Band gap among crystals of space group Pm that contain nitrogen

Our aim was to find a candidate among 12 crystals of space group Pm that contain nitrogen with a band gap within 0.200 eV of 4.951 eV. The calculations were done one crystal at a time in VASP 6.6.1 with HSE06. For the crystal structures we relied on a previous relaxation done with r2SCAN. We already have the mean atomic mass for all candidates. It is given in the following table.

| candidate | mean atomic mass (u) |
|---|---|
| Al2Ga2SbN3 | 44.65 |
| AlIn7Sb2N6 | 72.39 |
| YGaIn2N4 | 55.54 |
| ZrHfTiRuN4 | 59.33 |
| GaAl3N4 | 25.84 |
| ScAl3N4 | 22.74 |
| TaNbN2 | 75.47 |
| ScIn3N4 | 55.68 |
| Sc3Al3Ga2N8 | 29.21 |
| Si5GeN8 | 23.22 |
| ScGa3N4 | 38.77 |
| Al2In3AsP2N2 | 56.33 |

To pick candidates, we used a trend from earlier results for crystals of space group Pm that contain nitrogen. There, a higher mean atomic mass mostly comes with a smaller band gap.

1. The first candidate is ScGa3N4, and its band gap comes out as 3.452 eV.
2. This is lower than we want, so we went to Sc3Al3Ga2N8, whose mean atomic mass of 29.21 u is lower. We get 4.072 eV.
3. This is too low, so next we tried a crystal with a lower mean atomic mass: ScAl3N4, whose mean atomic mass is 22.74 u. It gives 4.939 eV.

This matches 4.951 eV within the tolerance, so the search is over.